The aim is to find the share of P replaced by Sb at which InP (zinc blende) has a Young's modulus of 71.4 GPa, to within 2.0 GPa. The runs use PBEsol in VASP 6.6.1. Calculations can be done at 0, 25, 50, 75 and 100 % and at no other setting.

A first run at 75 % comes out at 56.4 GPa. The value is below the target. To see which way the setting acts, we try 25 % and get 70.4 GPa. This meets the target, and we stop.